Using UPET with PET-OMat-S, the workflow calculates the longitudinal speed of sound of 8 crystals of space group I4mm that contain gallium one by one until it finds a value of 3.61 km/s, within 0.09 km/s.

The table below lists the mean nearest-neighbour distance of each candidate, as known from earlier calculations.

| candidate | mean nearest-neighbour distance (Å) |
|---|---|
| Ce2GaSb4As | 3.160 |
| CaZn3Ga | 2.678 |
| SrZn3Ga | 2.750 |
| GaFeMo | 2.523 |
| BaGa3Cu | 2.741 |
| LaGa3Rh | 2.631 |
| BaZn3Ga | 2.803 |
| ScAlGaN3 | 2.039 |

Earlier results for crystals of space group I4mm that contain gallium indicate that a larger mean nearest-neighbour distance mostly goes with a lower longitudinal speed of sound, and the workflow uses this to choose among the candidates. The first calculation, for BaGa3Cu, yields 3.74 km/s. With the last result too high, SrZn3Ga is chosen next for its larger mean nearest-neighbour distance of 2.750 Å. Its calculation gives 3.56 km/s. The result matches the target of 3.61 km/s within the tolerance, so the search stops with this crystal.